# Films with (001) faces: search for a given density of states near the Fermi level

Goal: find among 12 films with (001) faces a crystal whose density of states near the Fermi level is 0.35 states/eV per atom, within 0.03 states/eV per atom. Each candidate was calculated separately with PBEsol in the unnamed plane-wave code.

The table below lists the mean nearest-neighbour distance of each candidate, taken from earlier calculations.

```
candidate       crystal structure                     film  mean nearest-neighbour distance (Å)
Fe3Co2(001)                I4/mmm                   14.1 Å                                2.403
Th3Sc2N5(001)                   –  13 Å, Sc at the surface                                2.248
Th3Ti2N5(001)                   –  13 Å, Ti at the surface                                2.188
GdYS2(001)                      –  11 Å, Gd at the surface                                2.695
Th3Zr2N5(001)                   –  13 Å, Zr at the surface                                2.309
Zr2Hf4Ta9(001)                  –   9 Å, Zr at the surface                                2.742
Hf4Ti2Ta9(001)                  –   9 Å, Ti at the surface                                2.701
Hf2Ta3(001)                  C2/m                    8.7 Å                                2.737
Sc3Ti2As5(001)                  –  14 Å, Ti at the surface                                2.580
YMnS2(001)                      –  11 Å, Mn at the surface                                2.508
YC2(001)                   I4/mmm                    9.2 Å                                1.654
ThN(001)                rock salt                   15.4 Å                                2.474
```

For films with (001) faces, earlier results indicated that the density of states near the Fermi level is mostly higher where the mean nearest-neighbour distance is larger. The choice was guided by this.

For Fe3Co2(001), the first candidate, the result was 0.91 states/eV per atom. This was too high, so a crystal with a smaller mean nearest-neighbour distance came next: Th3Ti2N5(001), whose mean nearest-neighbour distance is 2.188 Å. It gave 0.73 states/eV per atom. From a linear estimate through the last two results, the target lay near a mean nearest-neighbour distance of 1.734 Å. Of the candidates left, YC2(001) came closest with 1.654 Å. It gave 0.35 states/eV per atom. The result was within the tolerance, and the search ended with this crystal.